### Matching a required formation energy within a set of crystals that contain niobium

Which of 10 crystals that contain niobium reaches a formation energy of -1.108 eV/atom within 0.090 eV/atom? I address this with PBEsol calculations in VASP 6.6.1, one candidate after another. From earlier calculations, I have the following values of volume per atom for the candidates.

```
candidate,structure,volume per atom (Å³)
Rb2TaNbO6,P4/mmm,13.059
NbV3Si3Ge,Pm,13.884
HfNb3C4,Pm-3m,11.262
Nb2Cr2CN,P4mm,11.089
TiNbO4,P4/mmm,9.631
TaNbSb2,Pc,20.667
NbPt2Te6,C2/m,25.523
HfNb2MoN4,P2/m,10.640
Ti2Ta2NbIr5,P4/mmm,15.190
ZrNbN,P3m1,14.559
```

Among crystals that contain niobium, a larger volume per atom has mostly gone with a higher formation energy in earlier results, and I rely on this to choose among the candidates.

I start with TaNbSb2, whose formation energy comes out as -0.109 eV/atom. Since the value is too high, the next candidate should have a smaller volume per atom. I take ZrNbN (14.559 Å³), which yields -1.175 eV/atom. This crystal matches the target of -1.108 eV/atom within the tolerance, so it is the one I was looking for. The search took two runs.